Screening crystals that contain gallium for a target effective electron mass

Which of 12 crystals that contain gallium has an effective electron mass of 0.21 mₑ, to within 0.03 mₑ? To answer this, the effective electron mass is calculated for one candidate at a time, with rev-vdW-DF2 in VASP 6.6.1. Earlier calculations give the minimum direct gap for every candidate, as set out in the following table.

| candidate | structure | minimum direct gap (eV) |
|---|---|---|
| AlGa2B3N6 | R3 | 2.228 |
| GaB2N3 | C2/m | 2.448 |
| Ga4TeSeS2 | Cm | 0.788 |
| GaBAsN | Amm2 | 1.466 |
| GaBN2 | Pmma | 2.240 |
| Ga2Cd2O5 | P-3m1 | 0.859 |
| GaB5N6 | P-62m | 3.822 |
| Al3GaB2N6 | Cm | 1.989 |
| GaSeBr7 | Pc | 2.089 |
| Ga2SeS | C2/m | 0.938 |
| GaBP2 | P-6m2 | 0.973 |
| GaB3P2N2 | R3m | 1.082 |

The choice is guided by earlier results for crystals that contain gallium, in which those with a larger minimum direct gap mostly have a larger effective electron mass as well.

The search begins with AlGa2B3N6, for which the calculation gives 0.52 mₑ.

That is too high, so the next candidate is a crystal with a smaller minimum direct gap: Al3GaB2N6, whose minimum direct gap is 1.989 eV. It gives 0.42 mₑ.

The last two results, taken on a straight line, point to a minimum direct gap of about 1.487 eV. We therefore take GaBAsN, whose minimum direct gap of 1.466 eV is nearest, and obtain 0.30 mₑ.

From the last two results, a straight line suggests a minimum direct gap of about 1.074 eV. The remaining candidate closest to this is GaB3P2N2 (1.082 eV), giving 0.51 mₑ.

Contrary to the rule of thumb, GaB3P2N2 takes us further from the target. Clearly minimum direct gap is not the only factor, and we continue. Since the value exceeds the target, the next candidate should have a smaller minimum direct gap. This is Ga4TeSeS2, at 0.788 eV, which yields 0.16 mₑ.

Assuming a straight line through the last two results gives an estimated minimum direct gap of 0.830 eV. Of the candidates still open, Ga2Cd2O5, with 0.859 eV, is closest. It gives 0.19 mₑ.

This crystal meets the requirement, and the search is complete.